We want to find the biaxial strain in the (0001) plane that brings the shear modulus of YScAlN3 (P3m1) to 126.4 GPa, within 2.0 GPa. The shear modulus is calculated with PBEsol, using Quantum ESPRESSO 7.5. The available settings are limited to -3, -2, -1 and 0 %, and no runs are possible between or beyond them.

At 0 %, the first calculation gives 122.5 GPa. The starting setting sat at the edge of what is available, and the value it produced is too low. That leaves only settings on one side. Running −2 % next gives 139.1 GPa. With the target between the results at −2 % and 0 %, the run at −1 % comes next and gives 131.0 GPa. The search ends without a setting inside the tolerance. Settings −1 % and 0 % are neighbours, and their results bracket 126.4 GPa without either falling within range. Of the two, 0 % comes closest with 122.5 GPa. Interpolating linearly between them puts the target at about −0.5 %.

All of the runs described above appear in the table below, listed in order of execution.

```
strain (%)  shear modulus (GPa)
0                         122.5
−2                        139.1
−1                        131.0
```